The Fermi velocity of WGe2 (I4/mmm) should reach 4.795 ×10⁵ m/s within 0.006 ×10⁵ m/s. The pressure is varied to find the point. Method: r2SCAN, program: GPAW 26.7.0. The choice is limited to 0, 1.5, 3 and 4.5 GPa. Runs at other settings are not possible.

First setting 0 GPa. The value comes out as 4.673 ×10⁵ m/s. An extreme setting was used for the first run. The value it gave was too low. The search can only move one way from there. 1.5 GPa came next. It gave 4.711 ×10⁵ m/s. A straight line through the last two runs reaches the target at about 4.8 GPa. The nearest available setting is 4.5 GPa. It gives 4.795 ×10⁵ m/s. The value is within the tolerance. The target was 4.795 ×10⁵ m/s. Runs made: three runs.